**The density of Mo2TeSe2S (P3m1) as a function of strain along [0001] under uniaxial stress**

My aim in this section is to find the strain along [0001] under uniaxial stress at which Mo2TeSe2S (P3m1) attains a density of 6.905 g/cm³, to within 0.006 g/cm³. The calculations were done with MACE-MPA-0+D3(BJ), using MACE 0.3.16. Calculations are available only at the following settings: -2.25, -1.5, -0.75 and 0 %.

At 0 %, the starting point, the result is 6.864 g/cm³. The value so far is too low. Since stretching a crystal usually lowers its density, I move to -1.5 %, which gives 6.951 g/cm³. The straight line through the previous two results meets the target near -0.71 %. I chose -0.75 % as the closest setting and obtained 6.909 g/cm³. With this result inside the tolerance, no further runs are needed. The search took three runs.